Strain along [001] under uniaxial stress required for a target minimum direct gap in CsPbBr3 (cubic perovskite)

At which strain along [001] under uniaxial stress does the minimum direct gap of CsPbBr3 (cubic perovskite) come to 1.13 eV, within 0.02 eV? Calculations with PBEsol in SIESTA answer this. Only the settings -4.5, -3, -1.5 and 0 % can be used for the calculations.

The first run, at 0 %, gives 1.34 eV. The starting setting sat at the edge of what is available, and the value it produced is too high. That leaves only settings on one side. Running -1.5 % next gives 1.24 eV. From the last two runs, a linear estimate places the target near -3.1 %. The run at -3 %, the nearest available setting, gives 1.13 eV. This meets the tolerance, and no further runs are needed.